This search finds the share of Ba replaced by Sr for which the density of BaClF (P4/nmm) equals 4.12 g/cm³ within 0.03 g/cm³. Calculations: SevenNet-l3i5+D3(BJ), SevenNet. The available settings are 0, 25, 50, 75 and 100 %. No other settings can be run.

A first calculation at 0 % returns 4.50 g/cm³. The first run used an end setting and gave a value that was too high. Only settings on one side remain. The next is 50 %, which gives 4.25 g/cm³. A linear estimate from the last two runs points to about 76 %. We run the nearest setting, 75 %, and get 4.12 g/cm³. This is within the tolerance, so the search ends.